### Control of density in Si2GeSn3N8 (Pm) by biaxial strain in the (001) plane

The task is to determine the biaxial strain in the (001) plane at which the density of Si2GeSn3N8 (Pm) reaches 5.101 g/cm³, within 0.007 g/cm³. This is addressed by calculations with PBE in VASP 6.6.1. Only the following settings can be evaluated: -2.25, -1.5, -0.75 and 0 %.

The first run, at 0 %, gives 5.054 g/cm³. With the result too low, the next setting is chosen on the side indicated by physics: stretching a crystal usually lowers its density. The run at -1.5 % returns 5.151 g/cm³. The linear estimate based on the last two runs is approximately -0.73 %. The closest setting that can be used is -0.75 %, and it yields 5.101 g/cm³. This meets the tolerance, and the search is complete after three runs.